Using PBE in Quantum ESPRESSO 7.5, runs at several settings of the strain along [001] under uniaxial stress are made until the minimum direct gap of La2Zr2O7 (Fd-3m) lies within 0.007 eV of 3.850 eV. Calculations are available only at 0, +1.5, +3 and +4.5 %.

A first calculation at 0 % gives 4.000 eV. Settings on only one side remain after the first run, at an extreme setting, returned a value that is too high. Running +1.5 % next gives 3.961 eV. A linear estimate from the last two runs places the target near +5.8 %. The closest setting that can be run is +4.5 %, and it gives 3.854 eV. The target value 3.850 eV is reached within the tolerance, which ends the search.